# Selecting among crystals of space group Cm by minimum direct gap

Among 10 crystals of space group Cm, we look for one with a minimum direct gap of 4.52 eV, to within 0.10 eV. Candidates are calculated one after another with PBE0@PBE in GPAW 26.7.0. Before these calculations, all structures were relaxed with a different method, PBE. Known values of the mean atomic mass for the candidates are listed here.

\begin{tabular}{lr}
\hline
candidate & mean atomic mass (u) \\
\hline
YAlGa4N6 & 40 \\
Al2Ga3InAs6 & 69 \\
LuAlO3 & 50 \\
Al3GaIn2P6 & 47 \\
Al3GaIn2As6 & 69 \\
Al3GaIn2Sb6 & 93 \\
MgCd4Se2S3 & 73 \\
Al2AsP & 40 \\
AlGa2InO6 & 38 \\
Ga5AsP4 & 55 \\
\hline
\end{tabular}

Among crystals of space group Cm, a higher mean atomic mass mostly goes with a smaller minimum direct gap, as earlier results show. The search uses this to pick candidates.

We start with MgCd4Se2S3 and obtain 1.59 eV. Below the target: the next choice is YAlGa4N6, with a lower mean atomic mass of 40 u, giving 3.95 eV. This is too low, so the next candidate has a lower mean atomic mass: AlGa2InO6, at 38 u. It gives 4.55 eV. Its value matches the target of 4.52 eV within the tolerance, so this is the crystal we were looking for.